Among 10 crystals that contain germanium, we seek one with a mean nearest-neighbour distance of 2.3809 Å to within 0.0020 Å, calculating the mean nearest-neighbour distance with Tersoff in LAMMPS for one candidate at a time.

For each candidate, the mean atomic mass is available in advance and is shown below.

| candidate | structure | mean atomic mass (u) |
|---|---|---|
| Si13Ge | R3m | 31 |
| SiGe15 | P3m1 | 70 |
| Si5Ge3 | Amm2 | 45 |
| Si4Ge | R3m | 37 |
| Si3Ge | Pm | 39 |
| Si3Ge | Pmc2_1 | 39 |
| SiGe3 | P-4m2 | 61 |
| SiGe | Pmna | 50 |
| Si3Ge | Pmn2_1 | 39 |
| Si4Ge | R-3m | 37 |

Previous results for crystals that contain germanium reveal a positive correlation: those with a higher mean atomic mass mostly exhibit a larger mean nearest-neighbour distance. This informs the order of evaluation. We begin with Si4Ge (R3m), for which the mean nearest-neighbour distance is 2.3631 Å. The result is below the target, so Si5Ge3, with a higher mean atomic mass of 45 u, is calculated next and gives 2.3729 Å. A linear estimate based on the two latest results gives a mean atomic mass of about 52 u. The closest remaining crystal, SiGe (50 u), yields 2.3817 Å. Agreement with 2.3809 Å is achieved within the tolerance, identifying this crystal as the one sought.